## Finding the strain along [100] under uniaxial stress at which TiTaPb2O6 (P4/mmm) reaches a target volume per atom

At which strain along [100] under uniaxial stress does the volume per atom of TiTaPb2O6 (P4/mmm) reach 13.210 Å³, within 0.006 Å³? Calculations with SevenNet-l3i5 in SevenNet 0.13.0 answer this. Calculations can be done at -1, -0.5, 0, +0.5 and +1 % and at no other setting.

The first value, obtained at 0 %, is 13.239 Å³. It is known that stretching a crystal usually gives it more volume. With the current value too high, the search continues at −0.5 %, which yields 13.209 Å³. The result lies close enough to 13.210 Å³, so the search stops after two runs.